Target for SnO2 (I4_1/amd): an electronic permittivity of 4.146, within 0.007. I vary the biaxial strain in the (001) plane and calculate each setting with PBEsol in VASP 6.6.1. Runs are possible at -1.2, 0, +1.2 and +2.4 % only, so I have to work with those points.

Run 1, at 0 %, gives 4.188. The value is above the target, but one point is not enough to know which way to go. At +2.4 % I get 4.289. From a straight line through the last two runs the target should lie at about -1.0 %. At -1.2 %, the closest I can use, I get 4.148. That is within the tolerance, so I stop here after three runs.